This section asks which thickness of a film with (11-20) faces gives CoAg (WC type) a surface energy of 0.95 J/m², within 0.01 J/m². Each run is an RPBE calculation in SIESTA. We can run calculations at 4.1, 5.4, 6.8 and 8.1 Å, and at no other settings.

Our first run is at 4.1 Å and gives 1.13 J/m². With the first run already at an end of the range and its value too high, there was just one direction left to go. Moving that way to 5.4 Å gave 1.02 J/m².

We are heading in the right direction but are not there yet. A run at 8.1 Å, further along, gives 0.86 J/m². Since the results at 5.4 Å and 8.1 Å bracket the target, the next run is at 6.8 Å, in between. It yields 0.95 J/m². This is close enough to the target of 0.95 J/m², within the tolerance, and the search ends after four runs.